This search looks for the share of Ga replaced by In at which the Young's modulus of AlGa4As4P (Imm2) comes to 83 GPa, to within 1 GPa. PET-OMat-S calculations, run in UPET. The available settings are 25, 50, 75 and 100 %, and no others can be run.

Run 1: 100 %, result 73 GPa. Starting at an end of the range gave a value that was too low. That leaves settings on one side only. The next run uses 50 % and gives 83 GPa. The target is met within tolerance after two runs. No further runs.